**Which of the crystals that contain titanium has the wanted density**

Goal: find, among 12 crystals that contain titanium, a crystal whose density is 6.2 g/cm³ within 0.2 g/cm³. Calculations use LDA in VASP, one candidate at a time.

Already available for every candidate is the mean atomic mass, listed here.

| candidate | structure | mean atomic mass (u) |
|---|---|---|
| Ti4C3N | Pm-3m | 30.2 |
| La2TiRuO6 | Fm-3m | 52.3 |
| BaSrHfTiO6 | Pmm2 | 54.7 |
| TiP | P6_3/mmc | 39.4 |
| Ti5TaSi2C4 | P-3m1 | 43.7 |
| HfTiGe2O6 | Fm-3m | 46.8 |
| BaTi2PbO6 | P4/mmm | 53.6 |
| HfTiO4 | P2_1/c | 48.4 |
| ZrTi2C3 | I4/mmm | 37.2 |
| TiRu | CsCl type | 74.5 |
| Ti4CN | I-4m2 | 36.2 |
| TiAu4 | I4/m | 167.1 |

Previous data on crystals that contain titanium link a higher mean atomic mass to a higher density in most cases, and that steers which candidate comes next. Starting with HfTiO4, the result is 7.3 g/cm³. Too high. Next is Ti4CN, which has a lower mean atomic mass (36.2 u), giving 4.8 g/cm³. A linear estimate from the last two results places the target near a mean atomic mass of 43.0 u. The closest remaining candidate is Ti5TaSi2C4 (43.7 u), which gives 6.2 g/cm³. Close enough to 6.2 g/cm³. This crystal is the one, found after three runs.